Here the search runs over 13 crystals that contain silver, seeking a density of 5.73 g/cm³ within 0.40 g/cm³. We compute one candidate at a time, with PBE in SIESTA. The table below gives the known mean atomic mass of each candidate.

| candidate | mean atomic mass (u) |
|---|---|
| Ni4CuAgSb2 (Pm) | 81 |
| Na6LiAgS4 (C2/m) | 32 |
| AgAu2Sn3 (R-3c) | 143 |
| AgPt (P-3m1) | 151 |
| NiCu2Ag (P2/m) | 73 |
| Ag2O (antifluorite) | 77 |
| ScAg (CsCl type) | 76 |
| Al5Cu4Ag (C2/m) | 50 |
| Hf4ZnGa6Ag (C2/m) | 109 |
| K3NaAg8 (P3m1) | 84 |
| VAg3 (Cu3Au type) | 94 |
| CuAgPtIr (P3m1) | 140 |
| AgPt (P4/mmm) | 151 |

For crystals that contain silver, previous results suggest that the density is mostly higher where the mean atomic mass is higher. The choice is guided by this. We calculate VAg3 first and obtain 8.71 g/cm³. The result lies above the target. We therefore move to NiCu2Ag, with a lower mean atomic mass of 73 u, and obtain 9.22 g/cm³. The result for NiCu2Ag runs against the guide and away from the target, which shows that the mean atomic mass alone does not settle the matter. The search continues. To bring the value down, we pick Na6LiAgS4, whose mean atomic mass of 32 u is lower. This yields 2.22 g/cm³. A straight line through the last two results puts the target at a mean atomic mass of about 53 u. Of the candidates left, Al5Cu4Ag comes nearest (50 u), and it gives 5.49 g/cm³. The result for Al5Cu4Ag, 5.49 g/cm³, lies within the tolerance, so we stop here.